# The biaxial strain in the (11-20) plane at which ZrCo2Si6 (P-3m1) reaches a chosen density

For ZrCo2Si6 (P-3m1), the density is to be brought to 4.81 g/cm³, within 0.01 g/cm³, by choosing the biaxial strain in the (11-20) plane. Calculations with PET-OMAD-S in UPET 0.3.1 at different settings settle the question. Calculations are available only at -2, -1, 0, +1 and +2 %, so the answer has to be chosen from among these settings.

A first calculation at 0 % yields 4.86 g/cm³. As the value we have is too high, we use the fact that stretching a crystal usually lowers its density to decide where to go next. This points to +2 %, for which the calculation gives 4.76 g/cm³.

Drawing a straight line through the last two results, we expect the target near +1.0 %. We therefore run at +1 %, the closest available setting, and obtain 4.81 g/cm³. That is close enough to the target, and the search is complete after three runs.